For NiRu (R-3m), the density is to be brought to 10.548 g/cm³, within 0.020 g/cm³, by choosing the biaxial strain in the (0001) plane. Calculations with PBE in CP2K 2026.2 at different settings settle the question. Calculations are available only at -0.75, 0, +0.75 and +1.5 %, so the answer has to be chosen from among these settings.

Starting at -0.75 %, the result is 10.664 g/cm³.

As the value we have is too high, we use the fact that stretching a crystal usually lowers its density to decide where to go next. This points to +0.75 %, for which the calculation gives 10.441 g/cm³.

The linear estimate from the last two runs is about +0.03 %, so the next run is at the nearest available setting, 0 %. It gives 10.552 g/cm³.

The result agrees with 10.548 g/cm³ to within the tolerance, and no further runs are needed.